Which of 11 crystals that contain tin has an effective electron mass of 0.38 mₑ, within 0.02 mₑ? Candidates are calculated one after another with LDA in GPAW 26.7.0. The geometries used here come from an earlier relaxation with PBEsol. Known values of the minimum direct gap from earlier calculations are collected for all candidates here.

| candidate | structure | minimum direct gap (eV) |
|---|---|---|
| SnO2 | I4_1/amd | 1.827 |
| BaSn2PbO6 | I4mm | 0.941 |
| GeSnO4 | C2 | 2.386 |
| Si4GeSnO12 | C2 | 3.724 |
| Si4SnC5 | Imm2 | 0.986 |
| Si3SnO8 | C2/m | 3.320 |
| Na2SnO3 | Cmcm | 1.998 |
| SiGeSn2O8 | Cmmm | 1.169 |
| ZnSnO3 | R-3 | 1.414 |
| ZrSnPb2O6 | P4mm | 2.450 |
| Si3SnO8 | C2 | 3.417 |

Within crystals that contain tin, earlier results link a larger minimum direct gap to a larger effective electron mass in most cases, which guides the choice of candidates.

BaSn2PbO6 comes first. Its effective electron mass is 0.21 mₑ.

Since the result falls short of the target, SnO2 follows, its minimum direct gap being larger at 1.827 eV. The result is 0.22 mₑ.

With the result too low, ZrSnPb2O6 is chosen for its larger minimum direct gap of 2.450 eV. It returns 0.34 mₑ.

The value is below the target. A candidate with a larger minimum direct gap, Si3SnO8 (C2) at 3.417 eV, gives 0.74 mₑ.

With the result too high, Si3SnO8 (C2/m) is chosen for its smaller minimum direct gap of 3.320 eV. It returns 0.38 mₑ.

Here the crystal that was looked for is found, and no further candidates are needed.